## Locating the biaxial strain in the (110) plane at which ZrHfTiSiO8 (I-4m2) reaches a set volume per atom

Question: at which biaxial strain in the (110) plane does the volume per atom of ZrHfTiSiO8 (I-4m2) reach 11.907 Å³, within 0.010 Å³? We answer it with calculations using MACE-MPA-0 in MACE. The available settings are -1, 0, +1 and +2 %. There are no runs at any other setting.

At +1 %, the result is 11.995 Å³. Current value: too high. The physics says that stretching a crystal usually gives it more volume, so the next setting is -1 %, and it yields 11.814 Å³. A straight line through the last two runs reaches the target at about 0.0 %. The nearest available setting is 0 %, which gives 11.906 Å³. Inside the tolerance. The search finishes after three runs.